## Pressure required for a given density of ScNbO4 (P-4m2)

For ScNbO4 (P-4m2), the pressure is sought at which the density equals 5.66 g/cm³ within 0.03 g/cm³. All runs use PBE in VASP. Calculations are available only at the following settings: 0, 5, 10, 15 and 20 GPa.

Starting at 15 GPa yields 5.56 g/cm³. So far the result is too low, and pressure raises the density. The search therefore moves to 20 GPa, which gives 5.67 g/cm³.

That result meets the target of 5.66 g/cm³ within the tolerance, so no further runs are needed. Interpolation between the runs places an exact 5.66 g/cm³ at roughly 19.55 GPa.